### How I found the pressure for a chosen lattice parameter a in MgCdTe2 (P3m1)

The question is at which pressure the lattice parameter a of MgCdTe2 (P3m1) reaches 4.5040 Å, within 0.0100 Å. I answered it with PBEsol calculations in VASP 6.6.1. I can only run the calculations at 0, 2, 4 and 8 GPa, so the answer has to come from one of those settings.

I started at 0 GPa and got 4.5756 Å. At this point the value is too high. Since pressure usually shortens the lattice parameters, I moved to 2 GPa, which gave 4.5048 Å. Since this is within the tolerance, I ended the search here.